### Screening crystals of three elements for a given minimum direct gap

Which of 14 crystals of three elements has a minimum direct gap of 0.80 eV, within 0.20 eV? The minimum direct gap is calculated for one candidate at a time, with HSE06 in the unnamed code. The calculations used structures relaxed beforehand with PBE. The mean atomic mass is already available for each candidate. It is shown in the table.

| candidate | structure | mean atomic mass (u) |
|---|---|---|
| LaGaO3 | R-3c | 51 |
| ScAlO3 | R32 | 24 |
| V2Ag4O7 | P-3m1 | 50 |
| Na3VO4 | I-42m | 23 |
| SnTeO5 | Pnma | 47 |
| Zn2SnO4 | spinel | 45 |
| AuAsO2 | R-3m | 76 |
| HgSO4 | F-43m | 49 |
| HfSiO4 | C2/m | 45 |
| AgInTe2 | I-42d | 119 |
| Na2PtO2 | Immm | 55 |
| HfGe3O8 | Immm | 44 |
| Ba3SbN | P6_3/mmc | 110 |
| GaInN2 | P4/nmm | 53 |

For crystals of three elements, earlier results link a higher mean atomic mass with a smaller minimum direct gap in most cases. The choice of the next candidate followed this rule.

Na3VO4 is calculated first. Its minimum direct gap comes out as 5.62 eV. The result is above the target. So the next candidate has a higher mean atomic mass: Ba3SbN, at 110 u. It gives 1.49 eV. This is too high. A crystal with a higher mean atomic mass is next. This is AgInTe2, with a mean atomic mass of 119 u. It gives 0.85 eV. AgInTe2 meets the target with 0.85 eV. The search took three runs.